At what biaxial strain in the (100) plane is the density of InAg6Sn (Pmm2) equal to 9.177 g/cm³, within 0.008 g/cm³? PBE calculations in the unnamed plane-wave code give the answer. Calculations can be done at 0, +0.5, +1 and +1.5 % and at no other setting.

The first run, at 0 %, gives 9.230 g/cm³. So far the result is too high. Because stretching a crystal usually lowers its density, the search moves to +0.5 %, which gives 9.178 g/cm³. The result lies within the tolerance, so no further run is needed.